**Screening crystals that contain copper for a crystal with a given density**

Target: a density of 11.48 g/cm³, with a tolerance of 0.30 g/cm³. Candidates: 12 crystals that contain copper. Each is calculated in turn with r2SCAN+SOC in the unnamed plane-wave code.

The mean atomic mass of each candidate is already known and listed below:

```
candidate	mean atomic mass (u)
CuAuSn2 (P-3m1)	124.48
Cu2AgSn3 (R-3c)	98.52
CuAuSn (I4/mmm)	126.41
NbCu (NiAs type)	78.23
CuPt3 (P4/mmm)	162.20
HfZnCu2Se4 (I-42m)	85.86
Cu3Sn (Pmmn)	77.34
Cu2HgGeS4 (I-42m)	66.07
BeCu2SiSeS3 (Cm)	42.42
AlCu5Hg2 (I4/mmm)	93.24
In3Cu2 (P-3m1)	94.31
Cu3SbS4 (I-42m)	55.08
```

Earlier results for crystals that contain copper show that those with a higher mean atomic mass mostly have a higher density. We use this to guide the choice.

We start with CuAuSn2. Its density comes out as 10.06 g/cm³.

That's too low, so next is a crystal with a higher mean atomic mass: CuAuSn, at 126.41 u. It gives 11.68 g/cm³.

That matches the target within the tolerance. This crystal is the one we were looking for.